The exercise asked at which biaxial strain in the (0001) plane the strain normal to the plane of Si2GeC (P3m1) reached -0.568 %, within 0.080 %. Calculations with PET-OMAD-S in UPET 0.3.1 were used to answer it. The available settings were -1, -0.5, +0.5 and +1 %, and no calculations were made between or beyond them.

We began at +1 % and obtained -0.733 %.
At this stage the value was too low. It is known that a crystal that is stretched in a plane usually gets thinner across it. The search therefore continued with +0.5 %, and the result was -0.316 %.
The runs for +0.5 % and +1 %, neighbours among the available settings, lay on either side of -0.568 %. Both were outside the tolerance, so no setting was found. The nearer result was -0.733 % for +1 %. Along a straight line between the two results, the target would have been reached at about +0.80 %.